I am looking for a crystal among 12 crystals of three elements whose mean nearest-neighbour distance is 1.7228 Å, give or take 0.0400 Å. Each candidate is calculated separately with PBE+D3(BJ) in VASP. For each candidate I already have the mean atomic mass:

| candidate | mean atomic mass (u) |
|---|---|
| SbOF (Pnma) | 52.3 |
| GaCuCl4 (P2/m) | 45.8 |
| Sn2AsP (P4/mmm) | 85.8 |
| CdPO3 (R3) | 38.3 |
| Ti2Br3Cl3 (Cm) | 55.2 |
| Sn2I3Br (P3m1) | 116.3 |
| HfI2F2 (Cmmm) | 94.1 |
| Mg2PBr (R3m) | 39.9 |
| InAuSn (I4mm) | 143.5 |
| BPTe4 (I222) | 92.0 |
| NbPCl (R3m) | 53.1 |
| TiSnTe4 (P2/m) | 112.8 |

Among crystals of three elements, a higher mean atomic mass has mostly gone with a larger mean nearest-neighbour distance in earlier results, so I chose the next candidate on that basis.

First run: Sn2AsP, giving 2.8135 Å. Since the result is above the target, I picked a crystal with a lower mean atomic mass: CdPO3, at 38.3 u. It gives 1.6992 Å. That matches the target of 1.7228 Å, and the search ends after two runs.